**MgO (rock salt): the biaxial strain in the (111) plane for a given mean nearest-neighbour distance**

At which biaxial strain in the (111) plane does the mean nearest-neighbour distance of MgO (rock salt) reach 2.156 Å, within 0.003 Å? Calculations with PBEsol in VASP 6.6.1 answer this. Runs are possible only at 0, +1.5, +3 and +4.5 %.

A first calculation at 0 % yields 2.105 Å. So far the value is too low. It is known that stretching a crystal usually moves its atoms apart. This points to +1.5 % as the next setting. The result is 2.122 Å.

By a straight line through the last two results, the target lies at about +4.5 %. The nearest setting available is +4.5 %. There the result is 2.157 Å. With 2.157 Å at +4.5 %, the target of 2.156 Å is met.